Which of 10 crystals that contain tungsten has a minimum direct gap of 0.91 eV, within 0.04 eV? The minimum direct gap is calculated for one candidate at a time, with PBE in PySCF. The crystal structures were relaxed beforehand with rev-vdW-DF2.

The table lists the mean atomic mass of all candidates, known beforehand.

```
candidate          mean atomic mass (u)
WMoSe4 (P-3m1)                     99.3
WMoTe2Se2 (P-6m2)                 115.5
WMoTe4 (P-3m1)                    131.7
WMoS4 (P-6m2)                      68.0
NbReW2Te8 (Pmm2)                  139.0
WMoS4 (P-3m1)                      68.0
WSe2 (R3m)                        113.9
NbReW2S8 (Pmm2)                    75.3
NbReW2Se8 (Pmm2)                  106.5
WMoSe3S (P3m1)                     91.5
```

Known trend for crystals that contain tungsten: as mean atomic mass rises, minimum direct gap mostly falls. The choice of candidates follows this.

The search starts with WMoTe2Se2, which gives 0.41 eV. That is too low. Next comes a crystal with a lower mean atomic mass: WMoSe3S, at 91.5 u. It gives 0.93 eV. The target was 0.91 eV. This crystal meets it. No further candidates are needed.